Problem: at which biaxial strain in the (0001) plane does the in-plane stress of SiSn7 (P3m1) reach 1.403 GPa, within 0.200 GPa? We answer this with calculations using r2SCAN in GPAW. The calculations are limited to the settings -1.5, -0.75, +0.75 and +1.5 %.

We begin at -0.75 %. The result is -0.849 GPa. We have a value that is too low. It is known that more stretching needs more tensile stress. That points the search toward +0.75 %. With +0.75 % we obtain 0.794 GPa.

The linear estimate is +1.31 %. Of the available settings, +1.5 % is nearest. It yields 1.474 GPa. The result agrees with the target 1.403 GPa within the tolerance. We stop after three runs.